We look for a crystal among 10 crystals of space group P-3m1 with a maximum zone-centre phonon frequency without LO shift of 464.3 cm⁻¹, to within 20.0 cm⁻¹. Each candidate is calculated separately, using PBEsol in VASP.

The table below lists the bulk modulus of every candidate, as known from earlier calculations.

```
candidate   bulk modulus (GPa)
Al2GaInO6               204.97
NaLi2LaBi2               37.39
BaMg2As2                 49.08
Sc2Ga3InN6              212.21
TiAl                    108.27
Na2AgI3                  23.62
Li2HfN2                 144.23
LaSc2N3                 170.70
Y2SO2                   127.61
BaCd2P2                  58.37
```

The search is guided by a trend seen in earlier results for crystals of space group P-3m1. Those with a higher bulk modulus mostly also have a higher maximum zone-centre phonon frequency without LO shift.

1. The search begins with LaSc2N3, whose maximum zone-centre phonon frequency without LO shift is 576.8 cm⁻¹.
2. The target lies below this result, so the search continues with Y2SO2, which has a lower bulk modulus of 127.61 GPa. It yields 461.1 cm⁻¹.

This is the crystal the search was looking for.